# Progress on a search of platinum-doped crystals by change in volume per atom

Using PET-OMat-S in UPET, we calculate the change in volume per atom of 13 platinum-doped crystals one at a time until we find one at 1.46 %, within 0.08 %.

Below are the values of distance to the site's neighbours for all candidates, as obtained in earlier calculations.

```
candidate  crystal structure                      defect  mean distance to neighbours (Å)
MnFe2O4               spinel  Pt-doped, cell of 28 atoms                            2.059
AlCu                    R-3m  Pt-doped, cell of 32 atoms                            2.716
Fe2CoNi                 Pmm2  Pt-doped, cell of 24 atoms                            2.589
Li2MnF5                 C2/c  Pt-doped, cell of 32 atoms                            1.993
Rh3Si2                 P-3m1  Pt-doped, cell of 30 atoms                            2.701
Ni                       fcc  Pt-doped, cell of 27 atoms                            2.532
ZrPd7As2              I4/mmm  Pt-doped, cell of 30 atoms                            2.854
GeO2                P4_2/mnm  Pt-doped, cell of 24 atoms                            1.997
FeNi4                   I4/m  Pt-doped, cell of 30 atoms                            2.553
CoNiSi4               P4/mmm  Pt-doped, cell of 24 atoms                            2.464
AlCuO2              P6_3/mmc  Pt-doped, cell of 32 atoms                            2.009
FeCoNi                  Imm2  Pt-doped, cell of 27 atoms                            2.563
PbSe               rock salt  Pt-doped, cell of 32 atoms                            2.689
```

Within platinum-doped crystals, earlier results link a larger distance to the site's neighbours to a smaller change in volume per atom in most cases. This relation shapes the choice of candidates.

1. A first run for Pt-doped ZrPd7As2 yields 0.05 %.
2. The result is below the target, which points to a crystal with a smaller distance to the site's neighbours. Next is Pt-doped FeNi4 (2.553 Å), giving 1.74 %.
3. A straight line through the last two results puts the target at a distance to the site's neighbours of about 2.603 Å. Of the remaining candidates, Pt-doped Fe2CoNi (2.589 Å) comes nearest, and it gives 1.49 %.

This crystal is the one we were looking for, so the search stops here.